Goal: the strain along [11-20] under uniaxial stress at which the mean nearest-neighbour distance of TaNbN2 (P-6m2) reaches 2.232 Å, within 0.001 Å. Calculations use PET-OMat-S in UPET. The available settings are 0, +1.5, +3 and +4.5 %. No others can be run.

The search starts at +4.5 %, which gives 2.224 Å.

An extreme setting was used for the first run. The value it gave was too low. The search can only move one way from there. +1.5 % came next. It gave 2.233 Å. This is within the tolerance. The search ends here.